At which biaxial strain in the (110) plane does the phonon-limited hole mobility at 300 K in the strained plane of ZnTe (zinc blende) reach 285.54 cm²/(V s), within 9.00 cm²/(V s)? Calculations with PBEsol in Quantum ESPRESSO can answer this. The mobility also draws on other calculations: HSE06 bands from VASP, and GGA electron–phonon couplings from Quantum ESPRESSO. Runs were possible at a fixed set of settings only. These were -1.5, -1, -0.5 and 0 %.

The search begins at -1.5 %, with a result of 347.23 cm²/(V s). The first run sat at one end of the range of settings, and its value was too high. That leaves only settings on one side. The next run uses -0.5 %. It gives 218.33 cm²/(V s). Draw a straight line through the last two points. It reaches the target near -1.02 %. At -1 %, the nearest option, the result is 290.96 cm²/(V s). The value is within the tolerance. No further runs are needed.